Finding the share of Zr replaced by V at which ZrWSi (P-62m) has the desired density of states near the Fermi level

Runs with PBE in SIESTA were used to locate the share of Zr replaced by V at which the density of states near the Fermi level of ZrWSi (P-62m) equals 0.813 states/eV per atom to within 0.010 states/eV per atom. The crystal structures were relaxed with r2SCAN beforehand, and these calculations use those geometries. Runs are restricted to the following settings: 0, 33.3, 66.7 and 100 %.

The first run, at 33.3 %, gives 0.686 states/eV per atom. Too low, and one result says nothing about the direction. The next run, at 0 %, gives 0.813 states/eV per atom. At 0 % the result is 0.813 states/eV per atom, so the target is met after two runs.